## Finding the strain along [001] under uniaxial stress at which Ti3NiSi4 (Pm) reaches a target volume per atom

To answer at which strain along [001] under uniaxial stress the volume per atom of Ti3NiSi4 (Pm) reaches 13.475 Å³ within 0.006 Å³, runs with LDA in CP2K are carried out. Only the settings -1.5, -0.75, 0, +0.75 and +1.5 % were available for the runs.

Starting at 0 %, the calculation gives 13.444 Å³. It is known that stretching a crystal usually gives it more volume. With the present value too low, the next run therefore uses +1.5 %, which yields 13.504 Å³. Linear estimation from the last two runs gives about +0.77 %. Of the available settings, +0.75 % lies nearest, and it yields 13.473 Å³. With this value inside the tolerance, the search is complete after three runs.

All of the runs described so far are summarised below, in the sequence in which they were performed.

| strain (%) | volume per atom (Å³) |
|---|---|
| 0 | 13.444 |
| 1.5 | 13.504 |
| 0.75 | 13.473 |